# Selecting from crystals that contain manganese by net spin moment per atom

Among 15 crystals that contain manganese, one with a net spin moment per atom of 0.847 μB (tolerance 0.060 μB) is sought. Each candidate is calculated separately, LDA in CP2K 2026.2. Structures were relaxed beforehand with PBEsol.

The candidates and their densities of states near the Fermi level, as found in earlier calculations, are as follows.

| candidate | DOS within 0.2 eV of the Fermi level (states/eV per atom) |
|---|---|
| MnTe (NiAs type) | 0.30 |
| CaMn2Ge2 (I4/mmm) | 0.55 |
| La2TiMnS6 (Fm-3m) | 0.37 |
| MnCu3N (P4/mmm) | 0.40 |
| MnFe3N (P4/mmm) | 1.00 |
| MnAs (Pnma) | 0.57 |
| Mn2Cu2SbAs (P4mm) | 0.58 |
| Mn2GaCo4Sn (R-3m) | 0.49 |
| MnCrSb2 (Pnnm) | 0.59 |
| Rb2MnAgF6 (Fm-3m) | 0.20 |
| Mn2GaCo4Ge (R-3m) | 0.43 |
| Mn2ZnNi4Ge (C2/m) | 0.48 |
| MgMnGe2N4 (Cm) | 0.15 |
| Mn2Sb (P4/nmm) | 0.88 |
| MnFeCoNi (Pmm2) | 1.19 |

In earlier results for crystals that contain manganese, density of states near the Fermi level and net spin moment per atom mostly rise together: a higher density of states near the Fermi level goes with a larger net spin moment per atom. The next candidate is chosen on that basis.

1. First candidate: Mn2Sb, net spin moment per atom 1.775 μB.
2. Above target. Next is La2TiMnS6, with a lower density of states near the Fermi level of 0.37 states/eV per atom: 0.311 μB.
3. From the last two results on a straight line, the target lies at about 0.56 states/eV per atom in density of states near the Fermi level. The run on MnAs (0.57 states/eV per atom) gives 0.870 μB.

That is within the tolerance around the target of 0.847 μB, so this crystal is the answer. The search took three runs.